The task is to find the biaxial strain in the (11-20) plane at which TiNb2MoN4 (P3m1) has an in-plane stress of 6.981 GPa, to within 0.700 GPa. The calculations use r2SCAN in VASP. The calculations can be set up for the following settings and no others: -1, -0.5, +0.5 and +1 %.

The first run, at -0.5 %, gives -3.469 GPa.

It is known that more stretching needs more tensile stress. The value so far is too low, so the next run uses +1 %, with a result of 6.566 GPa.

This falls within the tolerance. The search is complete after two runs.